# Finding the strain along [111] under uniaxial stress that gives Ge (diamond) a chosen uniaxial stress

We seek the strain along [111] under uniaxial stress at which Ge (diamond) has a uniaxial stress of 1.360 GPa, within 0.300 GPa. The calculations use MACE-MPA-0 in MACE. The search is limited to the settings -2.4, -1.2, +1.2 and +2.4 %.

The search begins at -2.4 %. This gives -3.336 GPa.

The value so far is too low. We know that more stretching needs more tensile stress. The next setting is therefore +1.2 %. It gives 1.529 GPa. This is within tolerance. The answer is +1.2 %, where the value is 1.529 GPa. The search used two runs.